The aim was to find the strain along [111] under uniaxial stress that brings the volume per atom of AlN (zinc blende) to 10.501 Å³, within 0.010 Å³. The calculations used PBE+D4 in VASP 6.6.1. No setting other than -0.75, 0, +0.75 and +1.5 % is accessible to the calculations.

A first calculation at 0 % yielded 10.413 Å³. So far the result is too low. It is known that stretching a crystal usually gives it more volume. The search therefore moves to +0.75 %. There the value is 10.468 Å³. The last two runs define a straight line that meets the target at roughly +1.20 %. The nearest setting we could use was +1.5 %, and it gave 10.524 Å³. No available setting meets the tolerance. The results for +0.75 % and +1.5 %, two adjacent settings, lie on either side of 10.501 Å³. The better of these is +1.5 %, giving 10.524 Å³. Interpolating linearly between them, the target would be reached at about +1.19 %.